For ZrCl4 (P2/c), we seek the share of Cl replaced by Br that yields a lattice parameter a of 6.6134 Å to within 0.0200 Å, by means of PBE+D3(BJ) calculations in VASP. The settings considered here are limited to 0, 37.5, 62.5, 87.5 and 100 %.

An initial run at 37.5 % yields 6.4905 Å. This falls short of the target, and a single run does not indicate the direction of change, so a second run is performed at 87.5 %, giving 6.6251 Å. The result agrees with 6.6134 Å to within the tolerance, so the search ends here, after two runs in total.